The target is a band gap of 0.343 eV, within 0.080 eV, among 11 crystals of four elements. Calculations with PBE in CP2K were done for one candidate at a time. Before these calculations, the structures were relaxed using a different method, PBEsol. The following table lists the known mean atomic mass of each candidate.

```
candidate   structure  mean atomic mass (u)
LaCrAsO        P4/nmm                 70.46
Mg2SiGeN4          Pc                 25.67
CaNb2PbO6      P4/mmm                 52.91
Y2ScInN4         R-3m                 49.20
ScGe2SbTe5         Cm                105.55
YScAlN3          P2/c                 33.81
ZnGe2SnN4          Cm                 48.17
ZnAu2GeS4       I-42m                 82.52
Sc2AlBN4           Pm                 22.97
LiCoPO4           I-4                 22.98
HfTi2Pb3O9         Cm                 69.32
```

In earlier results for crystals of four elements, the mean atomic mass and the band gap mostly move in opposite directions, with a higher mean atomic mass going with a smaller band gap, and this guided the choice. First, ZnGe2SnN4 was calculated, and the result is 0.255 eV. As this is too low, a crystal with a lower mean atomic mass was needed, and YScAlN3, at 33.81 u, gives 0.382 eV. This is close enough to 0.343 eV to meet the tolerance, so this crystal is the one that was wanted.